# Setting the surface energy of CuAgS (Cmcm) by thickness of a film with (010) faces

The aim here is to find the thickness of a film with (010) faces at which CuAgS (Cmcm) has a surface energy of 0.254 J/m², give or take 0.005 J/m². Each run uses PBE in GPAW. The available settings are limited to 3.4, 6.8, 10.3 and 13.7 Å.

We start at 10.3 Å, which gives 0.275 J/m². The value is too high so far. One run is not enough to tell which direction helps, so we try 6.8 Å next, which gives 0.253 J/m². This result is within tolerance, and the search is done.